### Tuning the density of MgAlAu2 (P6_3/mmc) by strain along [0001] under uniaxial stress

This section determines the strain along [0001] under uniaxial stress for which MgAlAu2 (P6_3/mmc) has a density of 9.649 g/cm³, with a tolerance of 0.006 g/cm³. The calculations were done with LAMMPS at the EAM level. Runs are limited to -3, -2, -1 and 0 %.

A first calculation at 0 % yields 9.578 g/cm³. Given that the present value is too low and that stretching a crystal usually lowers its density, the appropriate next setting is -2 %. It gives 9.652 g/cm³. The result is within the tolerance, so no further runs are needed. Total: two runs. For exactly 9.649 g/cm³, interpolation between the runs gives a setting of about -1.92 %.